### Finding the biaxial strain in the (100) plane that gives Si5Ge3 (Cm) a chosen volume per atom

Our goal: tune the biaxial strain in the (100) plane until the volume per atom of Si5Ge3 (Cm) comes to 22.494 Å³, to within 0.070 Å³. Each run is a PBEsol calculation done in GPAW. The settings we can run are -1.5, 0, +1.5 and +3 %, and those are the only ones available to us.

A first run at +3 % gives 22.946 Å³. The value so far is too high. We know that stretching a crystal usually gives it more volume, so the next setting should be on the side this points to. That is +1.5 %, and it gives 22.478 Å³.

That is within the tolerance of the target, so the search ends here. Between the runs, we can interpolate: exactly 22.494 Å³ would come at about +1.55 %.